# Tuning the work function of TiAl2Ag (P4/mmm) by thickness of a film with (110) faces

For TiAl2Ag (P4/mmm), the work function depends on the thickness of a film with (110) faces. This search finds the thickness of a film with (110) faces that gives a work function of 4.09 eV, within 0.01 eV. The calculations are done with r2SCAN+D3(BJ)-ATM in the unnamed plane-wave code. Calculations are restricted to the settings 4.1, 6.1, 8.1 and 10.2 Å.

The first run is at 10.2 Å. It gives 4.37 eV.
An extreme setting was used first. Its result is too high. This leaves the settings on one side only. The workflow selects 6.1 Å from them and obtains 4.28 eV.
The last step fell short. The search continues past it, at 4.1 Å. The calculation gives 4.09 eV.
The result is close enough to the target. The search finishes after three runs.